At which pressure does the mean nearest-neighbour distance of LiTaO3 (R-3c) reach 1.9773 Å, within 0.0070 Å? We answer this with PBE calculations in the unnamed code. Runs can be performed at 0, 4, 8, 12 and 16 GPa, but not at any intermediate setting.

Our first run is at 4 GPa and gives 1.9555 Å. So far the value is too low. We know that pressure usually brings the atoms closer together, so the search continues with 0 GPa and obtains 1.9898 Å. The target of 1.9773 Å lies between the results for 0 GPa and 4 GPa, which are neighbouring settings, but neither is within the tolerance. The closest is 0 GPa, with 1.9898 Å. A straight line between the two results reaches the target at about 1.5 GPa.